## Looking through crystals that contain zinc for a given minimum direct gap

Out of 13 crystals that contain zinc, we look for one with a minimum direct gap of 4.0 eV, within 0.1 eV, and compute the minimum direct gap one candidate at a time with HSE06@PBE in GPAW 26.7.0. We take the crystal structures as relaxed beforehand with LDA, and compute everything here on top of them.

Here is the mean atomic mass for all the candidates, known before we begin:

```
candidate      structure  mean atomic mass (u)
Ta2Zn4O9           P-3c1                 51.16
ZnO             wurtzite                 40.69
Cs2Zn2Sb2SeS5         Cm                 73.28
Zn3BeCd4O8            Pm                 48.92
Zn4Si3GeAs8          P-4                 63.61
CaZnO2             P-4m2                 34.36
Na2Zn3Te4          P-43m                 83.61
ZnCd3S4               Cm                 66.36
CdZnS2             P-4m2                 60.48
MgZn2Se3            P3m1                 65.33
ZnSnO3              C2/m                 46.42
Zn8Te2Se3S3         P3m1                 69.46
Mg2ZnO3           P6_3mc                 27.00
```

We lean on a trend from earlier results. In crystals that contain zinc, the ones with a higher mean atomic mass mostly show a smaller minimum direct gap, and that tells us where to look.

Our first calculation, for Zn8Te2Se3S3, gives a minimum direct gap of 1.3 eV. That is too low, so we pick a crystal with a lower mean atomic mass: Mg2ZnO3, at 27.00 u, which gives 4.0 eV. This crystal fits 4.0 eV, and the search ends here after two runs.